We seek the biaxial strain in the (0001) plane at which the volume per atom of GaIn3Se3S (P3m1) reaches 26.34 Å³ within 0.04 Å³, using calculations with PET-OMat-S+D3(BJ) in UPET. The accessible settings are limited to -2.4, -1.6, -0.8 and 0 %.

At 0 %, the first run yields 27.24 Å³. The value so far is too high. Since stretching a crystal usually gives it more volume, the next setting is -0.8 %, which gives 26.95 Å³. A straight line through the last two runs reaches the target at about -2.48 %. The nearest available setting, -2.4 %, gives 26.36 Å³. This lies within tolerance, so the search stops after three runs.

The table below gives every run in chronological order.

| strain (%) | volume per atom (Å³) |
|---|---|
| 0 | 27.24 |
| -0.8 | 26.95 |
| -2.4 | 26.36 |